Searching among crystals of space group C2 for a chosen net spin moment per atom outside the frozen 4f shells

This study searches among 10 crystals of space group C2 for one with a net spin moment per atom outside the frozen 4f shells of 0.246 μB, to within 0.010 μB, calculating candidates one by one with PBE+U in VASP 6.6.1.

For each candidate, the volume per atom has been computed before. The following table lists these values.

| candidate | volume per atom (Å³) |
|---|---|
| TbFe3B4O12 | 10.26 |
| PrNbCrO6 | 13.08 |
| LiSmCrO4 | 12.09 |
| SrDyMn4O7 | 14.30 |
| NdFe3B4O12 | 10.45 |
| Nd8Co4O17 | 12.92 |
| CaPrMn4O7 | 14.52 |
| PrNbVO6 | 13.21 |
| SrErFe4O7 | 13.80 |
| SrNdCo4O7 | 13.86 |

Earlier results for crystals of space group C2 show that those with a larger volume per atom mostly have a smaller net spin moment per atom outside the frozen 4f shells. This trend guides the choice of the next candidate.

Starting with SrErFe4O7, we obtain 0.000 μB. The value is below the target. The next candidate therefore has a smaller volume per atom: NdFe3B4O12, at 10.45 Å³, gives 0.250 μB. This is the crystal the search was looking for, so no further candidates need to be checked.